**CsHgF3 (cubic perovskite): matching a target minimum direct gap by adjusting the biaxial strain in the (001) plane**

Using VASP 6.6.1 with PBE, we search for the biaxial strain in the (001) plane at which CsHgF3 (cubic perovskite) has a minimum direct gap of 2.29 eV, to within 0.01 eV. Runs can be done at -1, 0, +1 and +2 %, but not at any setting in between or beyond.

The search begins at 0 %, with a result of 2.39 eV. That is too high, and one run does not show which way to go, so a second run is made at +2 %. It gives 2.20 eV.

A linear estimate from the last two runs points to about +1.1 %. We use +1 %, the nearest setting we can run, and obtain 2.29 eV. That meets the target of 2.29 eV. The search is complete after three runs.